**Finding the pressure that gives SrSnO3 (cubic perovskite) a chosen band gap**

The goal here is to find the pressure at which SrSnO3 (cubic perovskite) has a band gap of 3.354 eV, within 0.040 eV. We answer this with G0W0@PBE, using ABINIT. The crystal structures were relaxed beforehand with r2SCAN, a different method from the one used for these calculations. Calculations are available at 0, 2.5, 5 and 10 GPa and at no other settings.

The search begins with a run at 0 GPa, which gives 2.894 eV.

The first run used a setting at one end of the range, and its value came out too low. Only settings on one side remain, so the next run uses 5 GPa. It gives 3.369 eV. With this result close enough to 3.354 eV, the search ends after two runs.